At which pressure does the lattice parameter a of ReMoN2O2 (Pc) reach 4.9891 Å, within 0.0040 Å? Calculations with CHGNet 0.3.0 in the chgnet package are used to find out. Runs can be done only at 0, 2, 4 and 6 GPa, and at no other settings.

First up is 0 GPa, giving 5.0189 Å. The current value is too high. It is known that pressure usually shortens the lattice parameters, so 4 GPa is the sensible next setting. It gives 4.9777 Å. Drawing a straight line through the last two results puts the target near 2.9 GPa. We run the nearest available setting, 2 GPa, and get 4.9956 Å. Between 2 GPa and 4 GPa, two adjacent settings, the result passes 4.9891 Å, yet neither one lands within tolerance. The nearest is 2 GPa, giving 4.9956 Å. A linear estimate places the crossing near 2.7 GPa.